For AlN (wurtzite), where does the mean nearest-neighbour distance hit 1.69 Å, to within 0.01 Å, as we vary the share of Al replaced by B? We find out with PET-OMat-S in UPET. Now, runs can be done at 0, 25, 50, 75 and 100 %, but not at any other setting.

Our opening run at 50 % yields 1.66 Å.

We're too low, and we need a second point to see the trend, so we run at 25 %. The result is 1.71 Å.

Here the search ends without a setting that works. The target of 1.69 Å lies between the results for 25 % and 50 %, which are neighbours among the available settings, but neither result is within the tolerance. The closer of the two is 25 %, with 1.71 Å, and a straight line between the two results would reach the target at about 35 %.